We screened 10 crystals that contain gallium for a density of 5.425 g/cm³, within 0.090 g/cm³, by calculating one candidate at a time with PBE in VASP.

The table below gives the known mean atomic mass of each candidate.

| candidate | mean atomic mass (u) |
|---|---|
| Sc2Ga5As (P4/nmm) | 64 |
| GaIn2P3 (P1) | 65 |
| Ga4SnS3 (P-3m1) | 62 |
| GaHgS (P4/mmm) | 101 |
| Ga2GeSe3 (I4mm) | 75 |
| Zn2Ga (I4/mmm) | 67 |
| GaAl3N4 (P4/mmm) | 26 |
| Ga4P3N (P-4m2) | 48 |
| GaIn2As3 (P4mm) | 87 |
| AlGa2Sb3 (P-6m2) | 89 |

Earlier results for crystals that contain gallium showed that those with a higher mean atomic mass mostly had a higher density. This trend guided the choice of candidates.

First, 6.231 g/cm³ was obtained for GaIn2As3. This result was too high, so a crystal with a lower mean atomic mass was taken next: GaIn2P3, with 65 u, gave 4.426 g/cm³. A linear estimate based on the last two results gave a mean atomic mass of about 77 u. The candidate Ga2GeSe3, with 75 u, was closest and resulted in 4.822 g/cm³. The interval from 75 u to 87 u in mean atomic mass was indicated by the results and the search rule as the location of the wanted crystal. No untried candidate lay within it, so the search was closed. The closest computed value was that of Ga2GeSe3, 4.822 g/cm³.